Data for WMo3Se2S6 (Cm): density against biaxial strain in the (100) plane

At which biaxial strain in the (100) plane does the density of WMo3Se2S6 (Cm) reach 6.182 g/cm³, within 0.020 g/cm³? This is determined by calculations with PBE+D3(BJ) in VASP 6.6.1. No settings other than 0, +1.5, +3 and +4.5 % were considered in the calculations.

The value obtained in the first run, at 0 %, is 6.347 g/cm³. The next run used +1.5 %, which gave 6.194 g/cm³. This setting was chosen on the side indicated by physics, since stretching a crystal usually lowers its density and the preceding value was too high. The target 6.182 g/cm³ is thereby reached within the tolerance, and no further runs were made.